**Setting strain along [11-20] under uniaxial stress so that ScAlO3 (R3m) has the wanted band gap**

Question: at which strain along [11-20] under uniaxial stress does the band gap of ScAlO3 (R3m) reach 4.104 eV, within 0.005 eV? Answered with PBEsol calculations in Quantum ESPRESSO. Runs are limited to -2, -1, 0, +1 and +2 %.

Starting at +1 %, the result is 4.082 eV.

This is too low, but one point gives no direction. Trying +2 %, which gives 4.107 eV. That lies close enough to the target of 4.104 eV, and the search stops here after two runs.